### Finding the biaxial strain in the (11-20) plane at which Al5Ga3As8 (P3m1) has a given in-plane stress

We want the in-plane stress of Al5Ga3As8 (P3m1) to be 3.554 GPa, within 0.400 GPa. The question is which biaxial strain in the (11-20) plane gives this. Calculations with r2SCAN in VASP 6.6.1 answer it. Calculations are available only at -2.4, -1.2, +1.2 and +2.4 %.

At +1.2 %, the first calculation gives 1.895 GPa. The value so far is too low. We know that more stretching needs more tensile stress. So the next setting is +2.4 %, on the side this points to. It gives 3.695 GPa. The target of 3.554 GPa is reached within the tolerance. The search ends after two runs. If we interpolate between the runs, the value 3.554 GPa lies at about +2.31 %.